# A search over strain along [001] under uniaxial stress for a chosen band gap of GeB12C2 (Cm)

Calculations with PBEsol in VASP were used to determine at which strain along [001] under uniaxial stress the band gap of GeB12C2 (Cm) came to 1.891 eV, within 0.030 eV. Only the settings -2.4, -1.2, 0, +1.2 and +2.4 % were available for the runs.

At 0 %, the first run gave 2.203 eV. The value was too high. Since one run alone did not show which way to go, a second run followed at +2.4 %, giving 1.879 eV. That value was close enough to 1.891 eV, and no further runs were made. In total the search took two runs.